**Finding the strain along [110] under uniaxial stress that gives K2SnCl6 (Fm-3m) a chosen band gap**

Goal: a band gap of 2.29 eV for K2SnCl6 (Fm-3m), within 0.01 eV, by choosing the strain along [110] under uniaxial stress. Method: PBEsol, run in GPAW 26.7.0. Only the settings -2.25, -1.5, -0.75 and 0 % are open to us.

We begin at 0 %. The result is 2.34 eV. The first run used an extreme setting. Its value is too high. Only settings on one side remain. The next run uses −0.75 %. It gives 2.32 eV. We moved in the right direction, but too little. The next setting, −1.5 %, goes further. The result is 2.29 eV. This meets the target within the tolerance. The search took three runs.

All runs so far are collected below in the order in which they were carried out.

| strain (%) | band gap (eV) |
|---|---|
| 0 | 2.34 |
| −0.75 | 2.32 |
| −1.5 | 2.29 |